We're looking among 13 crystals that contain nickel for one with a volume per atom of 14.748 Å³, to within 0.200 Å³. We work through them one by one, using PET-OMat-S in UPET.

The table below gives the mean atomic mass for all candidates, known in advance.

```
candidate    structure  mean atomic mass (u)
NiAgRh2         I4/mmm                  93.1
NiCu2PtSi4          Pm                  61.7
FeNiB2            Amm2                  34.0
MnFeNi2           Pmmm                  57.0
NiPt7Si8            Pm                 103.1
CoNiRu2           P2/m                  79.9
Fe4Ni2Pt          R-3m                  76.5
Ni6Si2Ge           P-6                  53.4
CoNi4             C2/m                  58.7
Mn2ZnAl4Ni        Pmmm                  42.7
NiAgAu4Sn6        P3m1                 138.9
Co5Ni3SiGe3       P3m1                  59.7
NiIr2Si6        I4/mmm                  68.0
```

Earlier results for crystals that contain nickel show that those with a higher mean atomic mass mostly have a larger volume per atom. We can use that to guide the choice. Our first calculation is for CoNi4, and it gives 10.771 Å³. Too low. Next is NiAgRh2, whose mean atomic mass is higher at 93.1 u, and it gives 14.212 Å³. A linear estimate from the last two runs points to a mean atomic mass of around 98.5 u. So next is NiPt7Si8, at 103.1 u, and the result is 14.937 Å³. That matches the target of 14.748 Å³ within the tolerance, so this crystal is the one we wanted.